# Which of the elemental crystals reaches a chosen Debye temperature

Which of 10 elemental crystals has a Debye temperature of 294 K, within 10 K? We calculate the Debye temperature with SevenNet-l3i5 in SevenNet 0.13.0, one candidate at a time.

For each candidate, the mean nearest-neighbour distance is already known from previous calculations. The table collects these values.

```json
[
  {"candidate": "Cr (bcc)", "mean nearest-neighbour distance (Å)": 2.4707},
  {"candidate": "Ru (fcc)", "mean nearest-neighbour distance (Å)": 2.7039},
  {"candidate": "Ta (bcc)", "mean nearest-neighbour distance (Å)": 2.8767},
  {"candidate": "Pd (hcp)", "mean nearest-neighbour distance (Å)": 2.7925},
  {"candidate": "Fe (bcc)", "mean nearest-neighbour distance (Å)": 2.4617},
  {"candidate": "Re (fcc)", "mean nearest-neighbour distance (Å)": 2.7756},
  {"candidate": "Y (hcp)", "mean nearest-neighbour distance (Å)": 3.5481},
  {"candidate": "Be (hcp)", "mean nearest-neighbour distance (Å)": 2.2266},
  {"candidate": "Sc (hcp)", "mean nearest-neighbour distance (Å)": 3.2265},
  {"candidate": "Te (Pm-3m)", "mean nearest-neighbour distance (Å)": 3.1969}
]
```

The choice of the next candidate follows a trend seen in earlier results for elemental crystals: a larger mean nearest-neighbour distance mostly comes with a lower Debye temperature. For Ru, our first candidate, the calculation yields 385 K. Too high a value calls for a larger mean nearest-neighbour distance. With 2.8767 Å, Ta fits, and its calculation yields 147 K. A linear estimate from the last two results places the target near a mean nearest-neighbour distance of 2.7700 Å. We take Re, the closest of those left at 2.7756 Å, and obtain 296 K. The crystal therefore satisfies the condition, and the search stops here.